Here we search for one setting. What biaxial strain in the (10-10) plane brings the volume per atom of MoP (WC type) to 14.421 Å³? We accept any result within 0.030 Å³. The runs use Quantum ESPRESSO 7.5 with vdW-DF-cx. Our choice is limited to -2, -1, 0, +1 and +2 %. Any other setting is outside what we can compute.

Run one, at 0 %, gives 14.250 Å³. We are too low at the moment. Recall that stretching a crystal usually gives it more volume. This points us to +1 %, which gives 14.421 Å³. The result lies within the tolerance. The search is over after two runs.